# A search through crystals that contain silicon for a specific minimum direct gap

To find which of 15 crystals that contain silicon has a minimum direct gap of 5.7 eV within 0.2 eV, I calculated the minimum direct gap for one candidate at a time with LDA in VASP 6.6.1.

For each candidate the mean atomic mass is already available:

| candidate | mean atomic mass (u) |
|---|---|
| SiGe (P6_3/mmc) | 50.4 |
| Hf2TiSiO8 (I-4m2) | 46.7 |
| Zr3Si3N8 (P-6) | 33.6 |
| Si5Sn (I-4m2) | 43.2 |
| SiGeN2O (P2_1) | 28.9 |
| ZrHf2Si2SnO12 (C2) | 45.3 |
| Zn4Si3GeSb8 (P-4) | 87.0 |
| SiO2 (rutile) | 20.0 |
| WSiGeO6 (P2) | 42.3 |
| TiSi3O8 (C2) | 21.7 |
| Si3Ge (P3m1) | 39.2 |
| Si7Ge (I-42m) | 33.7 |
| Si2PbN4 (I-42d) | 45.6 |
| YNbSiGeS8 (I-4m2) | 44.9 |
| SiSn (R-3m) | 73.4 |

What helps in picking candidates is that, for crystals that contain silicon, earlier results mostly pair a higher mean atomic mass with a smaller minimum direct gap.

The calculation for Si7Ge, the first candidate, gives 0.5 eV. We are below the target, so I chose SiO2, which has a lower mean atomic mass (20.0 u). The calculation gives 5.7 eV. So this crystal is the one, found after two runs.